The question here is which of 12 crystals that contain germanium has a formation energy of -1.629 eV/atom, to within 0.090 eV/atom. I calculated the formation energy of the candidates one after another with SevenNet-0, using SevenNet. Earlier calculations provide the volume per atom for each of the candidates. These values are collected in the table below.

| candidate | volume per atom (Å³) |
|---|---|
| Ge3Sn (P-4m2) | 26.84 |
| Ti2Co2SiGe (Pmn2_1) | 13.41 |
| Ba2ReGeO6 (P-3m1) | 14.94 |
| Pt8Si7Ge (Pm) | 15.69 |
| ZrGeO4 (I4_1/a) | 10.85 |
| Pt6SiGe2 (P-62m) | 15.62 |
| GeSnO4 (P2_1/m) | 12.56 |
| ZrTi2GeO8 (I-4m2) | 12.15 |
| Si2GeSnO8 (Amm2) | 9.62 |
| NiPdGe2 (Pmn2_1) | 15.06 |
| SiGe5N8 (R-3m) | 9.95 |
| HfSiGeSnO8 (P2) | 10.49 |

For crystals that contain germanium, previous results indicate that the formation energy is mostly higher when the volume per atom is larger. This guided my selection.

The first candidate was Si2GeSnO8, for which I obtained a formation energy of -2.010 eV/atom.

With the result too low, I selected ZrGeO4, which has a larger volume per atom of 10.85 Å³. It yielded -2.536 eV/atom.

With ZrGeO4, the value went the wrong way, despite the rule of thumb. I conclude that the volume per atom is not all that counts, and I continued with the remaining candidates. Since the result is below the target, the next candidate was NiPdGe2, with a larger volume per atom of 15.06 Å³. This gave -0.350 eV/atom.

Drawing a straight line through the two most recent points, I expect the target at a volume per atom of roughly 12.60 Å³. I therefore calculated GeSnO4, whose volume per atom of 12.56 Å³ is the closest left, and obtained -1.583 eV/atom.

With this result inside the tolerance, I identified this crystal as the one sought.